Target for this search: a minimum direct gap of 1.42 eV for ScInAsCl (R3m), within 0.02 eV, set by choosing the pressure. The runs are done with LDA in Elk. The crystal structures used here had been relaxed beforehand with rev-vdW-DF2. At present, the calculations can be carried out at 0, 2, 4 and 8 GPa only.

A first run at 0 GPa comes out at 1.48 eV. Starting from an end setting gave a result that is too high. The search therefore proceeds in the one direction left open, to 4 GPa, where the result is 1.32 eV.

Next, 2 GPa is chosen as the setting nearest to 1.5 GPa, where a straight line through the last two runs meets the target. It gives 1.41 eV. This lies within the tolerance, so the search ends here.

For reference, all runs carried out so far are collected here in the order they were made.

| pressure (GPa) | minimum direct gap (eV) |
|---|---|
| 0 | 1.48 |
| 4 | 1.32 |
| 2 | 1.41 |